**Finding the biaxial strain in its plane that gives Bi2TeSe2 (single layer) the wanted film height**

We're searching for the biaxial strain in its plane that gives Bi2TeSe2 (single layer) a film height of 7.412 Å, plus or minus 0.020 Å, by running MACE-MPA-0+D3(BJ) in MACE 0.3.16 at several settings. Runs exist for -2, -1, 0, +1 and +2 %. Those are the only settings we can pick from.

At +2 %, the first calculation comes out at 7.131 Å. So the opening run was at the edge of the range, and it gave too low a value. There is no room to go further out, which means every remaining candidate is on one side. We take 0 % next and get 7.317 Å. Using a straight line through the two latest runs, we'd expect the target at about −1.0 %. We run the nearest setting, −1 %, and get 7.410 Å. That is within the tolerance, so the search ends here, after three runs.

Putting it all together, this table shows each run in the sequence we did them.

| strain (%) | height (Å) |
|---|---|
| 2 | 7.131 |
| 0 | 7.317 |
| −1 | 7.410 |